**Which of the crystals of three elements has the wanted transverse speed of sound**

The question is which of 11 crystals of three elements has a transverse speed of sound of 1.6 km/s, within 0.1 km/s. I calculate the transverse speed of sound with PBEsol in VASP, one candidate at a time. The table below lists the volume per atom of each candidate from earlier calculations.

| candidate | structure | volume per atom (Å³) |
|---|---|---|
| BaSr3S4 | Pm-3m | 28.103 |
| AlCuAg2 | P3m1 | 15.035 |
| ZnCd2Te3 | Imm2 | 31.987 |
| Hf3TiC4 | Pm-3m | 11.708 |
| Mg3AsP | P3m1 | 20.101 |
| Al6MoO12 | R-3 | 9.060 |
| MgAs2O6 | C2/m | 12.442 |
| CdBi2O6 | P-31m | 14.148 |
| HfPN3 | Amm2 | 14.177 |
| YAuPb | half-Heusler | 25.466 |
| NaCrS2 | P-3m1 | 17.494 |

I let earlier results for crystals of three elements guide the choice. In those, the transverse speed of sound is mostly lower where the volume per atom is larger.

My first calculation is for Al6MoO12 and gives 5.2 km/s. Too high, so I move to a larger volume per atom. ZnCd2Te3 has 31.987 Å³ and comes out at 1.7 km/s. This meets the target 1.6 km/s within the tolerance, and the search ends with this crystal.